We have 10 crystals of two elements and want one with a Young's modulus of 214.5 GPa, give or take 3.0 GPa. The Young's modulus is obtained from MEAM calculations in LAMMPS, for one candidate after another. From earlier calculations, the candidates have these values of volume per atom:

| candidate | structure | volume per atom (Å³) |
|---|---|---|
| Ni2Cu3 | C2/m | 11.4 |
| Ni3Pd | Cmmm | 12.1 |
| CoPt | C2/m | 13.5 |
| Ni7Pd | P2/m | 11.5 |
| Co6Pd | P-3m1 | 11.7 |
| MnFe7 | P2/m | 11.8 |
| Ni8W | I4/mmm | 11.3 |
| Co7Cu | C2/m | 11.2 |
| FePd | WC type | 13.7 |
| Si7C | P-43m | 17.6 |

In earlier results for crystals of two elements, candidates with a larger volume per atom have mostly had a lower Young's modulus, which points the search in a useful direction.

1. For the first candidate, Co6Pd, the calculation gives 236.9 GPa.
2. That is too high, so next we take a crystal with a larger volume per atom: CoPt, whose volume per atom is 13.5 Å³. It gives 191.0 GPa.
3. The linear estimate from the last two results places the target near a volume per atom of 12.6 Å³. The closest remaining candidate is Ni3Pd, at 12.1 Å³, which yields 203.8 GPa.
4. The value is below the target, so we turn to a crystal with a smaller volume per atom. For MnFe7, at 11.8 Å³, the result is 213.4 GPa.

Since the result lies within the tolerance, this is the crystal sought and no further candidates need checking.